Identifying a crystal with a target defect formation energy among point defects in crystals that contain cerium

We sought, among 11 point defects in crystals that contain cerium, a crystal with a defect formation energy of 1.5 eV to within 0.1 eV. Candidates were calculated one after another with PBEsol using VASP.

Earlier calculations provide the outward shift of the neighbours for all candidates, as summarised below.

| candidate | crystal structure | defect | mean outward shift of neighbours (Å) |
|---|---|---|---|
| CeFeSi | P4/nmm | Ce-on-Fe antisite, cell of 24 atoms | 0.4 |
| LaCeO3 | P3m1 | La vacancy, cell of 29 atoms | 0.4 |
| CeAl2 | cubic Laves | Al-on-Ce antisite, cell of 24 atoms | 0.0 |
| Li8CeO6 | R-3 | O vacancy, cell of 29 atoms | 0.2 |
| CeY2H9 | P-3m1 | Y vacancy, cell of 35 atoms | 0.1 |
| Ce | fcc | Ce vacancy, cell of 26 atoms | −0.1 |
| CeNiAs | P6_3/mmc | Ce vacancy, cell of 23 atoms | 0.0 |
| CeCu2Si2 | I4/mmm | Cu vacancy, cell of 24 atoms | −0.1 |
| CeB6 | Pm-3m | B vacancy, cell of 27 atoms | −0.1 |
| LaCeH4 | R-3m | Ce-on-La antisite, cell of 24 atoms | −0.1 |
| BaNaCeAsO6 | F-43m | Na vacancy, cell of 39 atoms | 0.1 |

Among point defects in crystals that contain cerium, a larger outward shift of the neighbours has mostly been found together with a higher defect formation energy in earlier results, and the selection of candidates was guided accordingly.

1. The search started with the Y vacancy in CeY2H9, whose defect formation energy comes out as 3.3 eV.
2. Since the result is too high, the Ce vacancy in Ce, whose outward shift of the neighbours is smaller at −0.1 Å, was calculated next, giving 1.5 eV.

This crystal thus satisfies the target of 1.5 eV within the tolerance and is the one sought.